# Tuning the mean nearest-neighbour distance of Ni11Ge2Se4 (P4mm) by biaxial strain in the (001) plane

The task is to find the biaxial strain in the (001) plane at which Ni11Ge2Se4 (P4mm) has a mean nearest-neighbour distance of 2.3827 Å, to within 0.0010 Å. The calculations use rev-vdW-DF2 in VASP. The calculations can be set up for the following settings and no others: -2.4, -1.2, 0, +1.2 and +2.4 %.

We start at +2.4 % and obtain 2.3895 Å. So far the result is too high. We know that stretching a crystal usually moves its atoms apart. This points to +1.2 % as the next setting, which gives 2.3888 Å. The step helped but was too small. At −1.2 % the result is 2.3860 Å. The direction was right, the step too short. Going further to −2.4 % gives 2.3800 Å. The search ends without a setting inside the tolerance. The results for −2.4 % and −1.2 %, which are neighbours, enclose the target of 2.3827 Å. Of these, −2.4 % comes closest with 2.3800 Å. Drawing a straight line between them gives about −1.9 % for the target.